## Matching a target volume per atom within crystals of space group R-3m

A crystal is sought among 14 crystals of space group R-3m whose volume per atom lies within 0.700 Å³ of 30.001 Å³. The candidates are calculated in turn with vdW-DF-C09, run in SIESTA.

The following table gives the known mean atomic mass of every candidate.

```
candidate  mean atomic mass (u)
KYS2                       48.0
Cd4SnS5                    72.9
ZrTe2                     115.5
LiRhO2                     35.5
BaSrCl2F2                  55.6
CrPC                       31.7
MgZnSe2                    61.9
Bi2Se3                    131.0
MoS2                       53.4
ZrNCl                      46.9
Zr2Hf3N5                   78.8
Ti5Al2C3                   32.9
ZrS2                       51.8
LiAsBr4                    66.9
```

For crystals of space group R-3m, earlier results indicate that a higher mean atomic mass mostly goes with a larger volume per atom. The search uses this relation.

The first candidate is ZrNCl. Its volume per atom comes out as 17.048 Å³.

A candidate with a higher mean atomic mass should bring the value up. The next one is ZrTe2, whose mean atomic mass is 115.5 u, and it gives 29.813 Å³.

With a result this close to 30.001 Å³, this crystal is the one looked for, and the search is complete.